This work finds, by PBE calculations with GPAW, the pressure for which the mean nearest-neighbour distance of Mn2PCl (R-3m) equals 2.514 Å to within 0.004 Å. Runs are available at 0, 1.5, 3, 4.5 and 6 GPa and at no intermediate values.

A first calculation at 3 GPa returns 2.475 Å. Because pressure usually brings the atoms closer together, a result that is too low points to 1.5 GPa as the next setting. This run gives 2.494 Å. The linear estimate from the last two runs is about −0.1 GPa. At 0 GPa, nearest to it, the result is 2.513 Å. Since this matches the target of 2.514 Å within the tolerance, no further runs are needed.